### Finding the strain along [001] under uniaxial stress for a target volume per atom in SnSiO4 (C2)

The goal is the strain along [001] under uniaxial stress at which SnSiO4 (C2) has a volume per atom of 18.35 Å³, to within 0.02 Å³. Runs use PET-OMat-S in UPET. Only the settings -3, -2, -1 and 0 % are available for runs.

Starting at 0 %, the result is 18.77 Å³. The value so far is too high. Since stretching a crystal usually gives it more volume, the next setting is -1 %, which gives 18.64 Å³.

A straight line through the last two runs reaches the target at about -3.2 %. The nearest available setting is -3 %, which gives 18.34 Å³. The result lies within the tolerance, and the search ends after three runs.